Using VASP 6.6.1 with PBEsol, we determined which biaxial strain in the (100) plane brings the band gap of GeSnO4 (I-4m2) to 1.72 eV, allowing a deviation of 0.04 eV. Runs are available at -4.5, -3, -1.5 and 0 % and at no other settings.

We began at -3 %, which yields 1.63 eV. The value is too low. A further run at 0 % was needed to determine the direction of the trend, and gives 1.25 eV. The last step went in the wrong direction, so the next run was made on the other side, at -4.5 %. It gives 1.82 eV. The search ends without a setting inside the tolerance. The results for -4.5 % and -3 %, which are neighbours in the list of available settings, bracket the target of 1.72 eV. The nearer result is that for -3 %, namely 1.63 eV, and a straight line between the two would meet the target at about -3.7 %.